Using VASP with PBE, a series of runs is made to locate the strain along [001] under uniaxial stress at which the density of HfNb4N5 (I4/mmm) matches 9.391 g/cm³ to within 0.007 g/cm³. The available runs are restricted to -0.75, 0, +0.75 and +1.5 %.

The search begins at 0 %, where the value is 9.340 g/cm³. It is known that stretching a crystal usually lowers its density. With the present value too low, the search therefore moves to -0.75 %, which returns 9.389 g/cm³. This is within tolerance of the target, so the search ends here.